# Finding the biaxial strain in the (001) plane for a target minimum direct gap in TlClO4 (F-43m)

Calculations with HSE06 in VASP are used to find a suitable biaxial strain in the (001) plane for TlClO4 (F-43m). The target is a minimum direct gap of 6.255 eV. The tolerance is 0.004 eV. Before these calculations, the structures had been relaxed with PBE. Only the settings -1.5, 0, +1.5 and +3 % are available for runs.

A first calculation is made at 0 %. It returns 6.290 eV. The first value exceeds the target. To find the direction, a second run is made at +3 %. Its result is 6.242 eV. A linear estimate from the last two runs puts the target near +2.2 %. The closest setting that can be used is +1.5 %. It gives 6.262 eV. The results for the neighbouring settings +1.5 % and +3 % enclose the target of 6.255 eV. Both lie outside the tolerance. The workflow reports +1.5 % as the closest, with 6.262 eV. A straight line through the two results crosses the target at about +2.0 %.